Among 10 crystals of space group R3 that contain oxygen, the aim was to find one with a Debye temperature of 372.08 K within 10.00 K. The Debye temperature was calculated for one candidate at a time with MACE-MPA-0 in MACE.

Previously calculated values of the volume per atom for the candidates are summarised below.

```
candidate	volume per atom (Å³)
MgZn5O6	12.360
Mg2NbGeO6	10.834
YAl2Ga5O12	10.219
NaTaNbAgO6	13.807
Mg2HfSnO6	11.763
Ti3Ag2P6TeO24	13.736
TiRu2BiO6	11.843
MgTiZnSnO6	11.343
Lu3GaO6	12.654
Cu3PO4F3	15.431
```

Earlier results for crystals of space group R3 that contain oxygen had shown a tendency for those with a larger volume per atom to have a lower Debye temperature, and the search made use of this.

A first calculation for Mg2NbGeO6 yielded a Debye temperature of 560.75 K.

The value was above the target. A crystal with a larger volume per atom, Ti3Ag2P6TeO24 at 13.736 Å³, was calculated next and yielded 465.84 K.

As the last result was too high, the search moved to a larger volume per atom and took Cu3PO4F3 (15.431 Å³), giving 232.46 K.

Fitting a straight line to the last two points gave a volume per atom of roughly 14.417 Å³ for the target. The candidate nearest to this, NaTaNbAgO6 (13.807 Å³), gave 305.02 K.

No further candidate was calculated. Taken together, the results and the search rule indicated volume per atom between 13.736 Å³ and 13.807 Å³ for the wanted crystal, yet no untried candidate had a value there. Of all the results, that of NaTaNbAgO6 came closest, with 305.02 K.